A wanted ionisation energy among films that contain aluminium

We calculate the ionisation energy of 11 films that contain aluminium one after another, with PBEsol in GPAW, until one lands within 0.06 eV of 5.08 eV. Earlier calculations supply the mean nearest-neighbour distances listed here for all candidates.

| candidate | crystal structure | film | mean nearest-neighbour distance (Å) |
|---|---|---|---|
| Al2In3As5(100) | Imm2 | 4.2 Å | 2.4833 |
| AlIn4SbP4(100) | I-4 | 9.3 Å | 2.4897 |
| SrAl2Si2(11-20) | P-3m1 | 4.2 Å | 2.5868 |
| AlGaInAs3(11-20) | P3m1 | 10.3 Å | 2.4774 |
| LiAlS2(11-20) | R3m | 5.6 Å | 2.2293 |
| AlGa2Sb3(100) | Imm2 | 4.3 Å | 2.6065 |
| AlGaS3(100) | C2/m | 15.1 Å | 2.2928 |
| Al2SbP(11-20) | P3m1 | 6.1 Å | 2.4180 |
| Al5InAs6(010) | Cm | 12.2 Å | 2.4603 |
| AlN(11-20) | wurtzite | 9.3 Å | 1.8499 |
| AlIn4As2P3(010) | Cm | 4.2 Å | 2.4444 |

Earlier results on films that contain aluminium guide the selection. Where the mean nearest-neighbour distance is larger, the ionisation energy is mostly lower. The first candidate is AlIn4SbP4(100), with an ionisation energy of 4.57 eV. Since the value is too low, we choose Al2SbP(11-20), whose mean nearest-neighbour distance is smaller at 2.4180 Å. Its result is 5.11 eV. This is the crystal sought. The search takes two runs in all.